At which pressure does Mg2Zn3O5 (R3m) reach a lattice parameter a of 3.212 Å, within 0.002 Å? This is answered with rigid-ion Morse calculations in LAMMPS. Only the settings 0, 1.5, 3 and 4.5 GPa are available for calculation.

A first calculation at 0 GPa gives 3.222 Å.
The search has so far given a value that is too high. We used the fact that pressure usually shortens the lattice parameters to choose the next setting. That setting is 3 GPa. The result is 3.200 Å.
Drawing a straight line through the last two runs gives about 1.4 GPa. At 1.5 GPa, the nearest available setting, the result is 3.211 Å.
This is within the tolerance. The search is complete.

Every run described above appears in the table below, listed in the order it was made.

```
pressure (GPa)  a (Å)
0               3.222
3               3.200
1.5             3.211
```